## Matching a wanted band gap within crystals that contain sodium

We search 16 crystals that contain sodium for a band gap of 8.93 eV, within 0.30 eV. Each candidate is calculated in turn with HSE06@PBE in GPAW 26.7.0. The crystal structures had been relaxed with PBEsol before these calculations.

The known mean atomic mass of the candidates is as follows.

```
candidate          structure  mean atomic mass (u)
NaAgBr2               P4/mmm                  72.7
NaAuCl4               P2_1/c                  60.3
NaLaHf2O6               Pmm2                  61.5
Na5Li3F8              I4/mmm                  18.0
BaNaF3      cubic perovskite                  43.5
NaLaMg4As4              P2/m                  55.9
CsNaTa2O6               Amm2                  61.4
NaTlCl2               P4/mmm                  74.6
Na2Cd3S4               P-43m                  56.8
NaLiTe                  Pnma                  52.5
NaLiTa2O6               Pmm2                  48.8
K2NaAlF6               Fm-3m                  24.2
NaInSe2               I4/mcm                  73.9
K2NaCl3                P-3m1                  34.6
Na4ClF3                Pm-3m                  23.1
Na2CdCl4                Pbam                  42.9
```

The choice follows a trend seen in earlier results for crystals that contain sodium. Those with a higher mean atomic mass mostly have a smaller band gap.

NaTlCl2 is calculated first. It gives 3.64 eV. This lies below the target. We therefore try K2NaCl3, whose mean atomic mass is lower, at 34.6 u. Its result is 6.44 eV. The value falls short of the target. A lower mean atomic mass is called for. Na5Li3F8 has 18.0 u and gives 9.10 eV. This meets the target of 8.93 eV, so the search ends here.